Among 13 crystals that contain nickel, the aim is an elastic constant C33 of 86.3 GPa within 10.0 GPa. Candidates are calculated one after another with SevenNet-l3i5 in SevenNet.

From earlier calculations, the volume per atom of every candidate is already known, as listed below.

```
candidate    structure  volume per atom (Å³)
Co2NiPt12         I4/m                  14.9
Al4CoNiPd2        I4mm                  13.3
Ni5SiAs         P4/mmm                  12.0
MnFe2Ni9        P4/mmm                  11.1
Al3NiIrRu         P4mm                  13.2
Sr2NiCuAs2       P-6m2                  22.2
Ni3Se2S           P3m1                  17.0
Zr2GaNi8Ag         R3m                  13.2
Ti2Co2NiSi4       P3m1                  14.1
Al3NiRu           I4mm                  13.4
Co3NiSi3Ge          R3                  11.4
MnNi9Pt2         P-3m1                  11.8
FeNiIr2          P-6m2                  12.6
```

Guiding the choice is a trend seen in earlier results for crystals that contain nickel: a larger volume per atom mostly goes with a lower elastic constant C33. The first candidate is Ti2Co2NiSi4, with an elastic constant C33 of 153.1 GPa. Since the result is too high, the next candidate has a larger volume per atom. Co2NiPt12, with 14.9 Å³, gives 310.1 GPa. For Co2NiPt12, the value moved the wrong way despite the volume per atom, which shows that the volume per atom does not decide everything. The search continues from here. For Sr2NiCuAs2, chosen for its larger volume per atom of 22.2 Å³ after a result that was too high, the calculation gives 81.3 GPa. Since the result falls within the tolerance of the target, this crystal is the answer and the search ends.